**Search over pressure for the target volume per atom of TaVSe5 (I4mm)**

The aim here is to find the pressure at which TaVSe5 (I4mm) has a volume per atom of 33.7 Å³, to within 0.2 Å³. The runs were done with PBEsol in VASP. Calculations are available only at the following settings: 0, 1, 2, 3 and 4 GPa.

The first run, at 0 GPa, gives 36.2 Å³. The value so far is too high. Since pressure lowers the volume per atom, the next setting to try is 2 GPa, which gives 34.6 Å³. From the last two runs, a linear estimate places the target at about 3.1 GPa. At 3 GPa, the closest available setting, the result is 33.8 Å³. That is close enough to the target of 33.7 Å³, and the search ends.

Each run discussed above appears in the table below, in the order it was performed.

```
pressure (GPa),volume per atom (Å³)
0,36.2
2,34.6
3,33.8
```